We determine the biaxial strain in its plane at which the maximum zone-centre phonon frequency without LO shift of GeS2 (single layer) reaches 443.5 cm⁻¹ to within 0.8 cm⁻¹, using PBE calculations performed with Quantum ESPRESSO. Runs could be performed exclusively at -0.8, 0, +0.8 and +1.6 %, and no intermediate settings were considered.

An initial calculation at 0 % yields 448.3 cm⁻¹. The value lies above the target. To establish the direction of change, a second run at +1.6 % is made, giving 437.8 cm⁻¹. A linear estimate based on the last two runs places the target near +0.73 %. The closest available setting is +0.8 %, which yields 443.0 cm⁻¹. The value thus meets the target of 443.5 cm⁻¹ within the stated tolerance, and the search ends here after three runs.